**Matching a target elastic constant C13 among crystals that contain lanthanum**

Among 15 crystals that contain lanthanum, which one reaches an elastic constant C13 of 34.67 GPa, within 3.00 GPa? Calculations with PBE in CP2K go through them one at a time. From previous calculations, the formation energy of every candidate is known. The table lists them.

| candidate | structure | formation energy (eV/atom) |
|---|---|---|
| LaSnPb2 | P4/mmm | -0.47 |
| LaAgBiSb | P4/nmm | -0.68 |
| LaScIn2O6 | P-6m2 | -2.21 |
| NaLaTi2O6 | P4/mmm | -3.03 |
| LaLuO3 | P6_3/mmc | -3.43 |
| LaSc2S4Cl | P4/mmm | -1.98 |
| LaTi2S4I | P4/mmm | -1.42 |
| LaMoGe3 | P6_3/mmc | -0.42 |
| LaC2 | I4/mmm | -0.18 |
| KLaTeS | R3m | -1.70 |
| LaIn2Sn | P4/mmm | -0.52 |
| LaAlO3 | R-3c | -3.24 |
| LaScB2O6 | R-3 | -3.01 |
| LaSc2S4I | P4/mmm | -1.84 |
| La2O3 | P-3m1 | -3.33 |

Earlier results for crystals that contain lanthanum show that those with a higher formation energy mostly have a lower elastic constant C13, which helps guide the choice. For the first candidate, LaLuO3, the calculated elastic constant C13 is 84.34 GPa. That is too high, so a crystal with a higher formation energy is next: LaTi2S4I, whose formation energy is -1.42 eV/atom. It gives 20.19 GPa. A straight line through the last two results puts the target at a formation energy of about -1.87 eV/atom. Of the crystals left, LaSc2S4I comes nearest, at -1.84 eV/atom, and gives 31.13 GPa. By a straight line through the two latest points, the target corresponds to a formation energy of about -1.98 eV/atom. We pick LaSc2S4Cl, at -1.98 eV/atom, and get 35.09 GPa. That is a match, which ends the search after four runs.